Using PBEsol in VASP, I looked for the biaxial strain in the (0001) plane at which the strain normal to the plane of Li3N (P6/mmm) equals -0.04 % to within 0.01 %. Only the following settings could be computed: -1, -0.5, +0.5 and +1 %.

The first calculation, at -0.5 %, comes out at 0.05 %. So far the value was too high. It is well established that a crystal that is stretched in a plane usually gets thinner across it, so the next setting to try was +1 %, and it gave -0.10 %.

Drawing a straight line through the last two results, I expect the target near +0.40 %. I ran the closest available setting, +0.5 %, and got -0.05 %. This is within the tolerance, so the search is over.